### The mean nearest-neighbour distance of Ga3Ag3Sn2 (Pmm2) as a function of pressure

Using VASP 6.6.1 with PBE, we search for the pressure giving Ga3Ag3Sn2 (Pmm2) a mean nearest-neighbour distance of 2.8787 Å, within 0.0020 Å. Only the settings 0, 0.5, 1 and 2 GPa are available for runs.

The first run, at 2 GPa, gives 2.8757 Å.

Next comes 1 GPa, chosen because pressure usually brings the atoms closer together and the value so far is too low. This run gives 2.8842 Å.

Since 2.8787 Å falls between the results for the neighbouring settings 1 GPa and 2 GPa, and neither is within the tolerance, the search stops here. The nearer result is that of 2 GPa, 2.8757 Å. A straight line between the two reaches the target at roughly 1.65 GPa.